For Zr2N2O (I4/mmm), we look for the share of Zr replaced by Ti that brings the volume per atom to 15.83 Å³, allowing a deviation of 0.20 Å³, and we do so by running r2SCAN calculations in the unnamed plane-wave code. Here the choice is limited: a run can be performed at 0, 25, 50, 75 and 100 %, and at no other setting.

The search opens with a run at 0 %, which gives 17.80 Å³. The first run was made at one end of the range of settings, and its value came out too high. Only settings on one side of it are left to try, so we turn next to 25 %, which gives 16.85 Å³. Fitting a straight line to the last two points, we expect the target at about 52 %, so the next run is at 50 %, the nearest available setting. It yields 15.91 Å³. The result therefore lies close enough to the target of 15.83 Å³, and we stop after three runs.

The following table brings together the runs from the preceding discussion, arranged in the order in which they were done.

| share replaced (%) | volume per atom (Å³) |
|---|---|
| 0 | 17.80 |
| 25 | 16.85 |
| 50 | 15.91 |